# Locating a target shear modulus within crystals that contain nitrogen

PET-OMat-S calculations in UPET 0.3.1 are used to identify, among 10 crystals that contain nitrogen, a crystal whose shear modulus equals 85 GPa within 6 GPa. One candidate is calculated at a time.

Earlier calculations provide the volume per atom of every candidate, and these values are collected below.

| candidate | structure | volume per atom (Å³) |
|---|---|---|
| ScBiN2 | C2/m | 14.34 |
| Sc3AlInN5 | C2/c | 11.23 |
| Hf2Nb3C2N3 | C2/m | 11.59 |
| Zr5SnN6 | C2/m | 12.81 |
| ZrNb2MoN4 | Cm | 11.19 |
| Ga4SbN3 | P6_3mc | 15.56 |
| CrMoCN | P-6m2 | 9.22 |
| Ta2W3CN4 | P3m1 | 10.68 |
| YSc3In4N8 | P3m1 | 15.71 |
| Li3FeN2 | Ibam | 9.06 |

The choice of candidates is guided by earlier results for crystals that contain nitrogen, in which those with a larger volume per atom mostly show a lower shear modulus. Calculation of the first candidate, ZrNb2MoN4, gives 156 GPa. The value exceeds the target, so a candidate with a larger volume per atom is chosen. For ScBiN2 (14.34 Å³), 86 GPa is obtained. The target of 85 GPa is thus met by this crystal, and no further candidates were examined.